Which biaxial strain in the (100) plane gives the wanted in-plane stress for MgMnZnN3 (Cc)

The question was which biaxial strain in the (100) plane brings the in-plane stress of MgMnZnN3 (Cc) to 2.74 GPa, give or take 0.60 GPa. I answered it with PBE runs in Quantum ESPRESSO 7.5. Keep in mind that the settings are limited to -2.4, -1.2, +1.2 and +2.4 %.

First I tried -1.2 %. The result was -2.91 GPa. The value is too low. From physics, more stretching needs more tensile stress. So the next run uses +1.2 %. The result is 2.96 GPa. This lies within the tolerance of the target. The search took two runs.